**HfNbN2 (P-6m2): finding the pressure that gives a target Fermi velocity**

The aim was a Fermi velocity of 4.61 ×10⁵ m/s for HfNbN2 (P-6m2), within 0.01 ×10⁵ m/s, by varying the pressure. Calculations used PBE in Quantum ESPRESSO 7.5. Only 0, 5, 10 and 15 GPa are available as settings for the runs.

The first run, at 0 GPa, gives 4.53 ×10⁵ m/s. The first run, at one end of the range of settings, gave a value below the target. All remaining settings lay on one side of it. We therefore ran 10 GPa next, which gave 4.68 ×10⁵ m/s. The linear estimate is 5.3 GPa. The nearest setting we can use is 5 GPa. It gives 4.61 ×10⁵ m/s. This meets the target within the tolerance. The search required three runs.